## Selecting from crystals that contain palladium by band gap

Which of 10 crystals that contain palladium has a band gap of 1.17 eV? A deviation of up to 0.06 eV is accepted. The band gap is computed with PBEsol+SOC in GPAW, for one crystal after another. The structures used here come from a prior relaxation with PBEsol. The following table lists the mean atomic mass of the candidates, which is already known.

```
candidate   structure  mean atomic mass (u)
LaPd2          P6/mmm                 117.2
Rb2PdF6         Fm-3m                  43.5
CsRbPdCl6       F-43m                  59.7
K2PdC2          P-3m1                  41.7
AuPd3      Cu3Au type                 129.1
TiPdSi2        P2_1/m                  52.6
Rb2PdC2         P-3m1                  60.3
AuPd2            Immm                 136.6
Na2PdC2         P-3m1                  35.3
Ni3PdSn4           Pm                  94.7
```

In earlier results for crystals that contain palladium, the mean atomic mass and the band gap mostly move in opposite directions. Candidates with a higher mean atomic mass are therefore expected to have a smaller band gap. This guides the choice.

Rb2PdF6 is calculated first. It gives 2.16 eV. The result lies above the target. The search moves to a higher mean atomic mass. The next candidate is Ni3PdSn4, with 94.7 u. It yields 0.00 eV. From the two latest results, a linear estimate puts the target at a mean atomic mass of 67.0 u. The next candidate is Rb2PdC2, whose mean atomic mass is 60.3 u. The calculation gives 1.43 eV. Search outcome: no match. The wanted crystal should have a mean atomic mass between 60.3 u and 94.7 u, according to the results and the rule that guided the search. The remaining candidates all lie outside this range. Of the crystals computed, Rb2PdC2 came closest, with 1.43 eV.